The aim is to find the biaxial strain in the (100) plane at which Li2TaNbO6 (Amm2) has a band gap of 3.822 eV, to within 0.006 eV. The runs use r2SCAN in Quantum ESPRESSO 7.5. These calculations start from structures that had already been relaxed with PBE. The settings available for the runs are 0, +1.5, +3 and +4.5 %, and no others.

The first run, at 0 %, gives 3.786 eV.

The value from the first run, made at the extreme setting, is too low. With only one direction left, we take +1.5 % next. The result is 3.824 eV.

The value lies within the tolerance of the target, so no further runs are needed.